Finding the pressure that gives AlCu3 (Fm-3m) a wanted Fermi velocity

We want the Fermi velocity of AlCu3 (Fm-3m) to be 12.176 ×10⁵ m/s, within 0.020 ×10⁵ m/s, and vary the pressure to get there. The calculations use PBEsol in SIESTA 5.4.2. Possible runs are restricted to the settings 0, 5, 10, 15 and 20 GPa.

At 15 GPa the result is 12.106 ×10⁵ m/s. Too low. One run alone does not tell which way to move, so a second run follows at 20 GPa, giving 12.176 ×10⁵ m/s. The result falls within the tolerance. No further runs are needed.